The goal is a crystal with an effective hole mass of 0.81 mₑ. A deviation of up to 0.07 mₑ is accepted. There are 16 crystals that contain magnesium to choose from. We calculate them one by one with LAK in VASP. A separate relaxation with PBEsol gave the crystal structures used here. The band gap of each candidate is known from earlier calculations. The values are listed below.

```
candidate           band gap (eV)
Mg2HfSnO6 (R3)               4.42
MgPb4TeSe4 (R3m)             0.97
MgZn3Cd3Se7 (R3m)            1.80
MgAl2O4 (spinel)             6.38
MgZn4Se5 (R3m)               2.51
MgZn2O3 (Imm2)               2.20
Mg3HgTe3S (Pmm2)             1.78
MgGePN (P3m1)                2.01
Lu2MgO4 (I4/mmm)             4.05
MgCd3Te2SeS (Pmm2)           1.53
RbYMg4As4 (P2/m)             1.31
MgHfO3 (Cmce)                4.02
La2MgO4 (I4/mmm)             3.02
RbLaMg4As4 (P2/m)            1.48
MgCd2S3 (Pmn2_1)             2.45
Mg2GeSnO6 (R3)               4.22
```

Earlier work on crystals that contain magnesium shows a trend. A larger band gap mostly comes with a larger effective hole mass. The next candidate is chosen with this in mind.

For MgPb4TeSe4, the first candidate, the effective hole mass is 0.17 mₑ. This is too low. So a crystal with a larger band gap is next: MgZn2O3, with a band gap of 2.20 eV. It gives 0.85 mₑ. This is the crystal that was looked for. The search took two runs.